Which of 10 crystals that contain sulfur has a band gap of 0.4 eV, within 0.1 eV? We calculate the band gap for one candidate at a time, using PBE in CP2K. The volume per atom of each candidate has been calculated before. These results are collected below.

```
candidate	volume per atom (Å³)
PbS (P6_3/mmc)	33.619
MgCd2Se2S (P-3m1)	22.055
ZrZn2Cu4GeS8 (Amm2)	19.857
NaBiSeS (R3m)	26.075
ZrSnS4 (Cmmm)	23.909
CdPbS2 (P3m1)	31.095
In2TeS (Ima2)	30.683
Ge4SeS3 (Cmmm)	20.857
LiSbS2 (P4/mmm)	20.596
Zn2Cd2SeS3 (P3m1)	24.115
```

In earlier results for crystals that contain sulfur, crystals with a larger volume per atom mostly show a larger band gap. The choice of candidate follows this trend. We begin with PbS. Its band gap comes out as 1.4 eV. That is too high, so next we pick a crystal with a smaller volume per atom: NaBiSeS, at 26.075 Å³. It gives 1.3 eV. The value is above the target. We therefore choose ZrZn2Cu4GeS8, which has a smaller volume per atom of 19.857 Å³, and obtain 0.4 eV. This is within the tolerance of the target, so this crystal is the one we were looking for.